**Finding the biaxial strain in the (11-20) plane that gives Sc2Ge2Te5 (P-3m1) a chosen minimum direct gap**

We look for the biaxial strain in the (11-20) plane at which the minimum direct gap of Sc2Ge2Te5 (P-3m1) reaches 1.123 eV within 0.001 eV, and answer this with HSE06 calculations in VASP. For the structures, we rely on a prior relaxation with r2SCAN+rVV10. Calculations are possible at -1, -0.5, 0, +0.5 and +1 % and at no intermediate or further settings.

A first calculation at +0.5 % gives 1.121 eV. Since the result is too low and one run does not fix the direction, a second run follows at 0 %. It gives 1.110 eV.

The direction is wrong. At +1 %, on the opposite side, the result is 1.123 eV. This lies within the tolerance of the target, so the search ends.